This page records a search for the shear strain between [0001] and [11-20] that gives AlIn2N3 (P-3m1) a band gap of 1.10 eV, within 0.01 eV. All runs were made with WC in FLEUR MaX-R8.1. All structures had been relaxed beforehand, with PBEsol. The runs are restricted to 0, +1.5, +3 and +4.5 %.

The search is started at 0 %, where 1.20 eV results. Too high a value was returned by the first run, made at an extreme setting. This left settings on a single side, of which +3 % was taken next. It gave 1.13 eV.

The last two runs are joined by a straight line, which meets the target at about +4.3 %. The nearest setting, +4.5 %, gives 1.10 eV. The target of 1.10 eV is reached within the tolerance. No further settings were tried.